**Screening of point defects in crystals that contain arsenic for a target change in volume per atom**

A change in volume per atom of 1.30 %, within 0.07 %, is sought among 12 point defects in crystals that contain arsenic. For this purpose, the candidates are calculated individually with tblite at the GFN1-xTB level. The candidates are listed below together with their distance to the site's neighbours, taken from earlier calculations.

```
candidate	crystal structure	defect	mean distance to neighbours (Å)
Ga5InAs5P	P3m1	S-doped, cell of 36 atoms	2.48
AlGa2BAs4	P3m1	Cd-doped, cell of 72 atoms	2.55
AlGaInAs3	P3m1	12.5% Zn	2.56
Al2AsP	R3m	Ga-doped, cell of 32 atoms	2.48
In6AsP5	C222	Zn-doped, cell of 24 atoms	2.52
Al2Ga2AsP3	Pm	12.5% Pb, +3.6% biaxial strain in the (100) plane	2.75
GaAlAs2	P-4m2	P-doped, cell of 32 atoms	2.40
In5AsP4	I-4m2	20% Cd	2.68
Ga5As2P3	R3m	Si-doped, cell of 30 atoms	2.34
Al2GaAs3	P3m1	Te-doped, cell of 24 atoms	2.71
GaAs	Cmc2_1	Ge-doped, +1% biaxial strain in the (10-10) plane, cell of 32 atoms	2.59
Al6As5P	Pm	Mg-doped, cell of 24 atoms	2.49
```

Among point defects in crystals that contain arsenic, earlier results indicate that the change in volume per atom is mostly larger where the distance to the site's neighbours is larger. This trend was used in selecting candidates.

1. A first calculation is performed for S-doped Ga5InAs5P and yields a change in volume per atom of 0.72 %.
2. Since the value is too low, the search moves to a larger distance to the site's neighbours. For Cd-doped AlGa2BAs4, with 2.55 Å, 0.64 % is obtained.
3. Against the expected tendency, Cd-doped AlGa2BAs4 gives a value further from the target, so the distance to the site's neighbours cannot be the sole criterion. Further calculations are performed. As the value falls short of the target, a candidate with a larger distance to the site's neighbours is chosen, namely Ge-doped GaAs (2.59 Å), which yields 1.25 %.

This crystal is thus the one sought, and no further candidates were calculated. In total, three runs were made.